Candidates: 8 crystals that contain indium. Target band gap 3.1 eV ± 0.1 eV. One calculation per candidate, revPBE, Quantum ESPRESSO. Input structures: relaxed with r2SCAN. Listed below: candidates and mean atomic mass (known beforehand).

| candidate | mean atomic mass (u) |
|---|---|
| In2O3 (P2_1/m) | 55.5 |
| InS (CsCl type) | 73.4 |
| InAg (P3m1) | 111.3 |
| Y7InO12 (Pm) | 46.5 |
| YInO3 (Pm) | 50.3 |
| YIn3O6 (Pm) | 52.9 |
| InS (wurtzite) | 73.4 |
| La2InAgSb4 (P-4m2) | 123.4 |

The choice of candidates relies on earlier results for crystals that contain indium, in which a higher mean atomic mass has mostly come with a smaller band gap.

1. Began with YInO3, which gives 2.1 eV.
2. This is too low, so the next candidate has a lower mean atomic mass: Y7InO12, with 46.5 u. It gives 3.1 eV.

Accepted as the crystal looked for. Total: two runs.